## Search over shear strain between [110] and [001] for a target minimum direct gap of LaAlO3 (cubic perovskite)

Target: minimum direct gap of LaAlO3 (cubic perovskite) equal to 3.560 eV (tolerance 0.005 eV). Varied: shear strain between [110] and [001]. Method: PBE, VASP 6.6.1. The permitted settings are 0, +0.75, +1.5 and +2.25 %. No other values can be requested.

The search starts at 0 %, which gives 3.625 eV. The search started at an end of the setting range. That run gave a value above the target, so the remaining candidates all lie on one side of it. +1.5 % is next and gives 3.560 eV. This value meets the target within the tolerance, and the search is finished after two runs.